# Searching crystals that contain calcium for a chosen minimum direct gap

One by one, 9 crystals that contain calcium are calculated with LDA in GPAW, with the goal of finding a minimum direct gap of 3.62 eV within 0.10 eV. The crystal structures entering these calculations had been relaxed with PBEsol in a prior step. Each candidate's mean atomic mass, known beforehand, appears in the table below.

| candidate | mean atomic mass (u) |
|---|---|
| BaCaTi2O6 (Fm-3m) | 36.9 |
| Ca3Nb4Pb3S16 (C2/m) | 62.6 |
| Ca2ScTaO6 (Pmm2) | 40.2 |
| CaCN2 (I-42d) | 20.0 |
| CaV2O6 (C2/m) | 26.4 |
| CaLi2GeO4 (I-42m) | 23.8 |
| CaZnC2O6 (R-3) | 22.5 |
| SrCaSn2O6 (Fm-3m) | 46.1 |
| SrCaHfSnO6 (F-43m) | 52.1 |

Among crystals that contain calcium, a higher mean atomic mass has mostly gone together with a smaller minimum direct gap in earlier results, and the search makes use of this.

For CaLi2GeO4, the first candidate, the calculated minimum direct gap is 4.38 eV. As the value is too high, the next candidate should have a higher mean atomic mass. For BaCaTi2O6, with 36.9 u, the calculation gives 1.79 eV. A linear estimate from the last two results suggests a mean atomic mass near 27.6 u. The closest remaining candidate is CaV2O6, with 26.4 u, which yields 2.54 eV. Taken together, the results so far and the rule that guided the search place the wanted crystal at a mean atomic mass between 23.8 u and 26.4 u. None of the untried candidates falls in that range, so the search ends here without a match. The closest result came from CaLi2GeO4, with 4.38 eV.